The target is a maximum gap near the Fermi level of 5.326 eV, within 0.200 eV. There are 10 point defects in crystals that contain silicon to choose from. Each is calculated in turn with PBEsol in the unnamed code. Earlier calculations report the distance to the site's neighbours for all candidates. The values are collected in the following table.

| candidate | crystal structure | defect | mean distance to neighbours (Å) |
|---|---|---|---|
| Si13Sn | R3 | Co-doped, cell of 28 atoms | 2.2582 |
| ZnSi2SnO7 | C2 | Sb-doped, cell of 33 atoms | 1.9956 |
| SiO2 | P4_12_12 | P-doped, cell of 48 atoms | 1.5516 |
| ZrSiO4 | I4_1/a | 3.12% N | 1.7308 |
| InCuSiSe4 | I-4 | Ga-doped, cell of 35 atoms | 2.4165 |
| CdSiP2 | I-42d | Se-doped, cell of 32 atoms | 2.4947 |
| Si7Ge3 | Imm2 | 16.7% As | 2.4465 |
| MgSiP2 | I-42d | In-doped, cell of 40 atoms | 2.5692 |
| Si2N2O | Cmc2_1 | Cd-doped, cell of 40 atoms | 2.1048 |
| Mg2SiGeN4 | P2_1 | Al-doped, cell of 32 atoms | 1.9256 |

For point defects in crystals that contain silicon, earlier results link the distance to the site's neighbours and the maximum gap near the Fermi level. A larger distance to the site's neighbours mostly means a smaller maximum gap near the Fermi level. The choice of candidates follows this rule.

For Si7Ge3 with 16.7% As, the first candidate, the calculated maximum gap near the Fermi level is 0.282 eV. The result is below the target. The next choice is P-doped SiO2, with a smaller distance to the site's neighbours of 1.5516 Å. It gives 5.351 eV. This crystal is the one we looked for. The search ends here.